For TaVBe2C2 (P-6m2), we look for the biaxial strain in the (10-10) plane that brings the density to 8.77 g/cm³, allowing a tolerance of 0.01 g/cm³. Each run is a calculation with PBEsol in GPAW. The calculations are limited to a fixed set of settings, namely -0.75, 0, +0.75 and +1.5 %, and no values in between are available.

Starting at 0 %, we find 8.86 g/cm³. The value so far is too high. Since stretching a crystal usually lowers its density, the next setting should lie on the side this indicates, and so we take +0.75 %, which gives 8.77 g/cm³. That lies within the tolerance of the target, so the search ends here.